The question was at which pressure Al2O3 (R-3c) would have an elastic constant C11 of 491.8 GPa, to within 2.0 GPa. Calculations with PET-OMAD-S in UPET were used to answer it. Calculations could be done only for the settings 0, 1.5, 3, 4.5 and 6 GPa, and no values between or beyond these were available.

I started at 0 GPa, which gave 458.6 GPa.

The value from the first run was too low, and that run had been made at one end of the range of settings. This left only settings on one side, and of these 1.5 GPa was run next, giving 466.7 GPa.

From a straight line through the two most recent runs, the target lay at about 6.1 GPa. The next run was made at 6 GPa, the nearest available setting, and gave 490.9 GPa.

This was within the tolerance of the target, so the search ended.